# Finding the strain along a shortest lattice vector under uniaxial stress that gives HfSnS4 (single layer) a set minimum direct gap

At which strain along a shortest lattice vector under uniaxial stress does HfSnS4 (single layer) reach a minimum direct gap of 0.927 eV, within 0.010 eV? LDA calculations in VASP answer this. Only the settings 0, +1.5, +3 and +4.5 % are available for runs.

The run at +3 % comes out at 0.744 eV. The value falls short of the target. A second run at +4.5 %, to find the direction, gives 0.613 eV.

A straight line through the last two runs reaches the target near +0.9 %. The nearest available setting, +1.5 %, gives 0.885 eV. Not far enough yet. Further on, at 0 %, the result is 0.922 eV. This matches 0.927 eV within the tolerance. The search ends after four runs.

In order, the runs were as follows.

| strain (%) | minimum direct gap (eV) |
|---|---|
| 3 | 0.744 |
| 4.5 | 0.613 |
| 1.5 | 0.885 |
| 0 | 0.922 |